### Locating the biaxial strain in the (010) plane that sets the strain normal to the plane of WMo (Cmmm)

We searched for the biaxial strain in the (010) plane at which the strain normal to the plane of WMo (Cmmm) equals 0.8 % to within 0.2 %. All runs used PBE as implemented in CP2K. The calculations are limited to -2, -1, +1 and +2 %.

The initial run at -2 % resulted in 1.7 %.

So far the result is too high. It is known that a crystal that is stretched in a plane usually gets thinner across it. The search therefore moves to +1 %. There the value is -0.9 %.

Drawing a straight line through the last two results gives about -1.0 % for the target. The closest setting available, -1 %, gave 0.9 %.

This lies within the tolerance of the target value. No further runs are needed.